**The density of Cd4Te2SeS (Pm) as a function of pressure**

At which pressure does the density of Cd4Te2SeS (Pm) come to 5.30 g/cm³, within 0.01 g/cm³? We answer this with PBE calculations in VASP. Calculations are available only at 0, 0.5, 1 and 2 GPa.

The calculation at 1 GPa, the starting point, gives 5.42 g/cm³.

It is known that pressure raises the density. As the result was too high, the search moved to 0 GPa and obtained 5.30 g/cm³. With this, the search for 5.30 g/cm³ is complete after two runs.